# Finding the biaxial strain in the (001) plane at which Si7Ge (I-42m) reaches a wanted mean nearest-neighbour distance

For Si7Ge (I-42m), we ask which biaxial strain in the (001) plane gives a mean nearest-neighbour distance of 2.368 Å, with a tolerance of 0.001 Å, and answer it with SevenNet-0 runs in SevenNet 0.13.0. Runs can be performed at -1.5, -1, -0.5 and 0 %, but not at any intermediate setting.

The first calculation, at 0 %, yields 2.372 Å.
So far the value is too high. We know that stretching a crystal usually moves its atoms apart, so the search continues with -1 % and obtains 2.364 Å.
The last two runs suggest, on a straight line, a setting of about -0.50 %. We use -0.5 % and get 2.368 Å.
This matches the target of 2.368 Å within the tolerance, so the search ends.